Searching crystals that contain hafnium for a given density of states near the Fermi level

Which of 10 crystals that contain hafnium has a density of states near the Fermi level of 0.35 states/eV per atom, to within 0.02 states/eV per atom? We calculate the density of states near the Fermi level for one candidate at a time, using PBE in GPAW 26.7.0.

We start from what earlier calculations have already established, namely the volume per atom of each candidate, given in the table that follows.

| candidate | volume per atom (Å³) |
|---|---|
| Hf2TiN3 (P-3m1) | 11.11 |
| CaHfRu2O6 (R32) | 11.23 |
| Hf2Cu (I4/mmm) | 18.91 |
| HfP (NiAs type) | 18.56 |
| HfTi2MoC4 (P2/m) | 10.79 |
| Hf2Au (I4/mmm) | 20.69 |
| ScHf2V (Pmm2) | 20.73 |
| HfVGe2 (P4/mmm) | 18.43 |
| Zr2Hf3C5 (C2/m) | 12.78 |
| ZrHfCN (P3m1) | 12.40 |

For crystals that contain hafnium, earlier results indicate that volume per atom and density of states near the Fermi level mostly rise together: those with a larger volume per atom tend to have a higher density of states near the Fermi level. We let this steer the search.

Beginning with HfVGe2, we find 0.89 states/eV per atom. This is too high, so we turn to a crystal with a smaller volume per atom: Hf2TiN3, whose volume per atom is 11.11 Å³. It gives 0.35 states/eV per atom. We have therefore found the crystal we were looking for, after two runs in total.